Screening crystals of space group R-3 by formation energy

We search 9 crystals of space group R-3 for a formation energy of -0.385 eV/atom within 0.090 eV/atom, computing one candidate at a time with r2SCAN+D3(BJ) in GPAW 26.7.0.

The mean atomic mass is known for all candidates and appears in the following table.

| candidate | mean atomic mass (u) |
|---|---|
| CrGeTe3 | 101 |
| AlCl3 | 33 |
| MgGeO3 | 29 |
| GeSbTe3 | 115 |
| SbI3 | 126 |
| GeBiTe3 | 133 |
| VSn2Se6 | 85 |
| SiSbTe3 | 107 |
| ScCl3 | 38 |

Among crystals of space group R-3, those with a higher mean atomic mass mostly have a higher formation energy in earlier results, and this guides our choice.

First you compute GeSbTe3 and get -0.107 eV/atom. To bring the value down, you take SiSbTe3, with a lower mean atomic mass (107 u), and obtain -0.135 eV/atom. Joining the last two results by a straight line, you expect the target at a mean atomic mass of about 36 u. You pick ScCl3, at 38 u, and get -2.505 eV/atom. A straight line through the two latest results reaches the target at a mean atomic mass of about 100 u. The best match left is CrGeTe3 (101 u), and it yields -0.325 eV/atom. That matches the target of -0.385 eV/atom, and the search ends after four runs.